We seek the biaxial strain in its plane at which SnSb2Te4 (single layer) has a band gap of 0.633 eV, to within 0.009 eV, and we use r2SCAN in VASP to find it. We take the crystal structures from relaxations carried out beforehand with PBE. We can run the calculation only at -1.2, 0, +1.2 and +2.4 %.

The first run, at 0 %, gives 0.789 eV. Too high a value and only one run leave the direction open. A second calculation at −1.2 % returns 0.823 eV.

Since the last change leads the wrong way, the next run goes to +1.2 % on the other side. It yields 0.740 eV. The previous step moves toward the target but stops short of it. A run further on, at +2.4 %, returns 0.636 eV. This lies within the tolerance, and the search ends after four runs.